**A search among crystals of space group Cm for a specified volume per atom**

Among 9 crystals of space group Cm, a crystal with a volume per atom of 11.0 Å³, within 0.7 Å³, is sought. The candidates are calculated individually with AM05 in VASP.

The candidates and their mean atomic mass, which is already known, are given below.

| candidate | mean atomic mass (u) |
|---|---|
| Sn2Sb2Se5 | 97.31 |
| Sn2Bi2Se5 | 116.69 |
| Sc2Sn2Se5 | 80.24 |
| AlGaW2S8 | 60.07 |
| TaNbAsP | 94.94 |
| Si3GeC4 | 25.62 |
| Ga2SiGeO7 | 32.01 |
| Ta2AsP | 116.95 |
| Na3Tl2Ag3Se4 | 93.10 |

The selection is guided by a trend seen in earlier results for crystals of space group Cm: those with a higher mean atomic mass tend to have a larger volume per atom.

Sn2Sb2Se5 is calculated first. Its volume per atom is 27.7 Å³. The value lies above the target. Moving to a lower mean atomic mass, the next choice is Si3GeC4 (mean atomic mass: 25.62 u), with the result 10.8 Å³. With this result inside the tolerance, the crystal is identified and the search stops.